Runs at different values of the pressure were performed with MEAM in LAMMPS in order to bring the lattice parameter a of AlNi (CsCl type) to 2.832 Å, within 0.003 Å. The set of settings for which runs are possible is limited to 0, 4, 8 and 12 GPa.

A first run at 0 GPa gives 2.877 Å.

Because pressure usually shortens the lattice parameters, and the current value is too high, the search was moved to 4 GPa. There, 2.854 Å was obtained.

The last two runs define a straight line that meets the target near 7.8 GPa. The closest setting that can be used is 8 GPa, which gives 2.834 Å.

This is within the tolerance of the target, 2.832 Å, and the search was ended after three runs.